For LiIO3 (P6_3), we look for the biaxial strain in the (0001) plane at which the density equals 4.504 g/cm³ within a tolerance of 0.010 g/cm³. The answer is found by running PW91 calculations in SIESTA at several settings. The settings available for runs are -2, -1, 0, +1 and +2 %, and each run uses exactly one of them.

Starting at -2 %, the value obtained is 4.632 g/cm³. The result up to here was too high. Given that stretching a crystal usually lowers its density, the appropriate next setting was -1 %, and it gave 4.566 g/cm³. From a straight line through the previous two points, the target should lie at about -0.1 %. The run at 0 %, the closest setting available, returns 4.499 g/cm³. With this the search was complete, since the result is within the tolerance.